Problem: which of 9 crystals of the NiAs type has a longitudinal speed of sound of 4.051 km/s, to within 0.070 km/s? We calculate the longitudinal speed of sound with PET-OMAD-S in UPET, one candidate at a time.

Previous calculations have already given the mean nearest-neighbour distance of all candidates, summarised below.

| candidate | mean nearest-neighbour distance (Å) |
|---|---|
| NbAs | 2.614 |
| AlAs | 2.622 |
| InP | 2.750 |
| TiAs | 2.577 |
| SiSn | 2.814 |
| AlP | 2.514 |
| NiAs | 2.424 |
| ScTe | 2.908 |
| AlSb | 2.849 |

Among crystals of the NiAs type, a larger mean nearest-neighbour distance has so far mostly gone with a lower longitudinal speed of sound. This guides the choice of the next candidate.

1. The first calculation, for InP, gives 4.278 km/s.
2. The value exceeds the target, so SiSn, with a larger mean nearest-neighbour distance of 2.814 Å, comes next and gives 4.225 km/s.
3. The value exceeds the target. Next is AlSb, with a larger mean nearest-neighbour distance, namely 2.849 Å. The calculation gives 4.089 km/s.

The answer is AlSb: its result, 4.089 km/s, meets the target. In total, three runs were needed.